**Search among crystals of three elements for a set minimum direct gap**

This memo tracks a search over 11 crystals of three elements. Target minimum direct gap: 5.2 eV, within 0.2 eV. Runs use HSEsol in VASP, one crystal at a time. Structures were not relaxed in these runs. They had been relaxed earlier with r2SCAN.

For every candidate, the mean atomic mass is known in advance. It is given below.

| candidate | structure | mean atomic mass (u) |
|---|---|---|
| RbCaF3 | cubic perovskite | 36.5 |
| Al2B3N5 | R3m | 15.6 |
| GaIn2N3 | P3m1 | 56.9 |
| BiSbSe3 | R3m | 113.5 |
| TiSnO3 | I4/m | 42.9 |
| ZrTiO4 | P2_1/m | 33.8 |
| Mg3Hf2O7 | Cmc2_1 | 45.2 |
| Sr3SiO | Pm-3m | 61.4 |
| BiBrO | Pnma | 101.6 |
| GeSnO4 | P2_1/c | 42.6 |
| CuBiSe2 | R-3m | 107.6 |

For crystals of three elements, earlier results show a trend: those with a higher mean atomic mass mostly have a smaller minimum direct gap. The search uses this.

Run 1 is GeSnO4. The minimum direct gap comes out at 2.9 eV. Too low. Next is a crystal with a lower mean atomic mass: Al2B3N5, at 15.6 u. It gives 5.1 eV. Al2B3N5 meets the target with 5.1 eV. The search took two runs.